Selecting among crystals that contain bismuth by elastic constant C11

Here the aim is to find, among 13 crystals that contain bismuth, one with an elastic constant C11 of 202 GPa, within 7 GPa. The calculations use SevenNet-l3i5 in SevenNet 0.13.0 and cover one candidate at a time.

Earlier calculations give the volume per atom for every candidate. They are listed below.

```
candidate,structure,volume per atom (Å³)
Li2NbBiS6,R-3,21.393
GdBi,rock salt,32.885
LuScBi2O6,P3m1,13.919
Pd3Bi2O2,R-3m,18.986
TiAlBi2O6,P4/mmm,11.634
Mn2Cu2BiAs,P4mm,16.762
ScFeBi2O6,R3,13.447
LiBiO3,R-3,13.066
Rb2Pb3Bi,R-3m,38.193
ScGaBi2O6,R3,13.187
Li2NbBiS6,R3,20.881
Li3Bi2PS6,P-3m1,19.943
NaBiTeO,P4/nmm,22.893
```

For crystals that contain bismuth, a larger volume per atom mostly goes with a lower elastic constant C11. The search uses this as a guide.

The search begins with Li3Bi2PS6, which gives 82 GPa. Since this is too low, TiAlBi2O6 is chosen next. Its volume per atom, 11.634 Å³, is smaller. It gives 278 GPa. A straight line through the last two results puts the target at a volume per atom of about 14.856 Å³. Of the candidates left, LuScBi2O6 comes nearest, at 13.919 Å³. It gives 168 GPa. On a straight line through the last two points, the target lies at a volume per atom of about 13.213 Å³. ScGaBi2O6, with 13.187 Å³, is nearest among those left. Its result is 202 GPa. So this crystal meets the target of 202 GPa. The search stops.